In search of the right share of Ge replaced by Si: the lattice parameter c of Ge3C (P-4m2)

Calculations with LDA, performed in CP2K, are used to locate the share of Ge replaced by Si at which Ge3C (P-4m2) has a lattice parameter c of 5.09 Å, within 0.01 Å. Within this study, a crystal can be computed at 0, 33.3, 66.7, 83.3 and 100 % only.

An initial run is made at 0 %, and it gives 5.13 Å. Since the first run already used an extreme setting and its result came out too high, there was no choice about the direction of the next step. That step was 66.7 %, with a result of 5.02 Å. On a linear estimate from the last two runs, the target lies near 24 %. The nearest setting on offer is 33.3 %, with a result of 5.09 Å. The result falls within the tolerance, which concludes the search.